The aim is to identify one of 11 crystals of two elements with a band gap of 4.8 eV, accurate to 0.2 eV, and PBE calculations in ABINIT are carried out candidate by candidate. The following table records the mean atomic mass, already known for every candidate.

| candidate | mean atomic mass (u) |
|---|---|
| GaN (P6_3mc) | 41.87 |
| BN (Pnma) | 12.41 |
| BiTe3 (R3m) | 147.94 |
| CoP (P4/mmm) | 44.95 |
| K2S (antifluorite) | 36.75 |
| BaSi2 (CdI2 type) | 64.50 |
| CsH (rock salt) | 66.96 |
| Al2O3 (P-6m2) | 20.39 |
| Cu3Sn (Fm-3m) | 77.34 |
| BAs (CsCl type) | 42.87 |
| SnTe (zinc blende) | 123.16 |

Earlier results for crystals of two elements show that those with a higher mean atomic mass mostly have a smaller band gap, and this trend guided the choice of candidates.

Calculated first, Cu3Sn has a band gap of 0.0 eV. Since the target is undershot, the next candidate is BN, whose mean atomic mass is lower at 12.41 u, and it returns 5.7 eV. The linear estimate points to a mean atomic mass of about 22.66 u, and among the crystals still available Al2O3, at 20.39 u, lies closest. It gives 4.8 eV. This value matches the target of 4.8 eV within the tolerance, so this crystal is the one sought.